# Finding the thickness of a film with (10-10) faces that brings ZnS (P6_3mc) to a chosen electron affinity

To find where the electron affinity of ZnS (P6_3mc) comes to 3.67 eV, within 0.01 eV, we vary the thickness of a film with (10-10) faces and calculate each setting with PBEsol+D3 in SIESTA. We take the structures as relaxed with PBE and do not relax them again. Each candidate setting must come from this list: 6.7, 10, 13.3 and 16.7 Å.

The search opens at 10 Å with a result of 3.81 eV. That is too high, and one run does not show which way to go, so we try 6.7 Å. It gives 3.67 eV. That meets the target of 3.67 eV within the tolerance, so no further runs are needed.